# Adjustment of pressure to set the lattice parameter a of Si5Ge (P3m1)

The aim was to find the pressure at which the lattice parameter a of Si5Ge (P3m1) reached 3.8486 Å, within 0.0020 Å. This was answered with PBEsol calculations in GPAW 26.7.0. No runs were possible between or beyond the listed settings, which were 0, 1, 2 and 3 GPa.

A first run at 3 GPa gave 3.8355 Å. The value so far was too low. Since pressure usually shortens the lattice parameters, the next run used 2 GPa, which gave 3.8482 Å. With this the target was reached within the tolerance. The search took two runs in total.